The band gap of crystals that contain oxygen and the selection of a candidate

This section seeks, among 11 crystals that contain oxygen, one whose band gap is 8.9 eV within 0.2 eV. Each candidate is calculated in turn with DD-r2SCANH in the unnamed plane-wave code. Relaxed structures were taken from a prior step with r2SCAN.

Each candidate's mean atomic mass is known in advance, as the following table shows.

```
candidate  structure  mean atomic mass (u)
ZnO2            Pa-3                  32.5
BaZrO3        I4/mcm                  55.3
Hf3TiO8         Immm                  59.3
Cd2SnO4         Pbam                  58.2
BaBiAsO6        P312                  57.5
Mg2SiGeO6       C2/m                  24.5
MgSiO3          Cmcm                  20.1
MgO        rock salt                  20.2
LaCuO2          R-3m                  58.6
LaY2Cu3O6       C2/m                  50.3
Mg2GeSnO6       C2/m                  33.6
```

As earlier results for crystals that contain oxygen show, those with a higher mean atomic mass tend to have a smaller band gap, which serves as a guide in choosing candidates.

First, BaZrO3 is calculated, giving a band gap of 5.6 eV.

Since the value is too low, a crystal with a lower mean atomic mass is chosen next. This is Mg2SiGeO6, with 24.5 u, and it gives 7.3 eV.

Next comes MgSiO3, chosen for its lower mean atomic mass of 20.1 u because the last result was too low, and it yields 9.0 eV.

This crystal is therefore the one that was sought.